**Finding the biaxial strain in its plane at which NbSeS (single layer) has the desired mean nearest-neighbour distance**

The aim is to find the biaxial strain in its plane at which the mean nearest-neighbour distance of NbSeS (single layer) comes to 2.547 Å, within 0.001 Å. Calculations with PET-OMat-S in UPET are used for this. Runs can be carried out at the following settings only: 0, +0.5, +1 and +1.5 %.

The first run, at 0 %, gives 2.535 Å. As stretching a crystal usually moves its atoms apart, and the present result is too low, the setting +0.5 % lies on the appropriate side. Its run gives 2.539 Å.

A straight line through the last two runs reaches the target at about +1.50 %. The nearest setting available is +1.5 %, which gives 2.547 Å. The target is 2.547 Å, and this result falls within the tolerance. The search ends after three runs.

The runs described above are tabulated here in chronological order.

```
strain (%)  mean nearest-neighbour distance (Å)
0                                         2.535
0.5                                       2.539
1.5                                       2.547
```